Target: a shear modulus of 173.38 GPa ± 1.00 GPa for TaC (rock salt). Setting varied: share of Ta replaced by Nb. Method: PET-OMat-S, run in UPET 0.3.1. Only the settings 0, 25, 50, 75 and 100 % are available for runs.

A first run at 75 % yields 159.03 GPa. This is too low, and one run does not show which way to go. A second run at 50 % gives 167.25 GPa. A straight line through the last two runs reaches the target at about 31 %. The nearest available setting is 25 %, which gives 173.78 GPa. This meets the target: 25 % gives 173.78 GPa, after three runs.